For MgZnO2 (P3m1), the question is which shear strain between [1-100] and [11-20] gives a band gap of 3.384 eV, within 0.004 eV. Calculations with HSE06@PBE, run in GPAW, are used to answer it. All structures were first relaxed with PBE. Only then were the listed properties calculated, with a different method. Keep in mind that runs exist only for 0, +1.5, +3 and +4.5 %, so the answer must be one of these settings.

Run one is made at 0 %. It gives 3.468 eV. The search began at one boundary of the settings, where the value proved too high. Moving to the only side left, it tries +1.5 % and finds 3.441 eV. A straight line through the last two runs reaches the target at about +4.7 %. The nearest available setting is +4.5 %, which gives 3.383 eV. This is within the tolerance, so the search ends here.